We seek the strain along [1-100] under uniaxial stress that brings the volume per atom of MnCoP (P-62m) to 11.25 Å³, within 0.01 Å³, using MACE-MPA-0 calculations in MACE. The admissible settings are -0.75, 0, +0.75 and +1.5 %, and no others.

At +1.5 %, the first run gives 11.30 Å³.

Result so far: too high. Known relation: stretching a crystal usually gives it more volume. Next setting accordingly: +0.75 %. Value: 11.25 Å³.

This is close enough to the target, and the search ends here after two runs.